### On the biaxial strain in its plane required for a given film height of Hf3TiS8 (single layer)

At what biaxial strain in its plane does the film height of Hf3TiS8 (single layer) reach 2.894 Å, to within 0.006 Å? This question is addressed here by calculations with r2SCAN in the unnamed plane-wave code. The set of settings at which calculations were possible is limited to -2, -1, 0, +1 and +2 %.

Calculated at -2 %, the value is 2.987 Å. A value that is too high at an extreme setting leaves only one direction open. Accordingly, -1 % was examined next, and it gave 2.956 Å. Drawing a straight line through the two most recent results suggests about +1.0 %. The run is therefore made at +1 %, the nearest available setting, and yields 2.891 Å. The result is therefore within the tolerance, and the search concludes.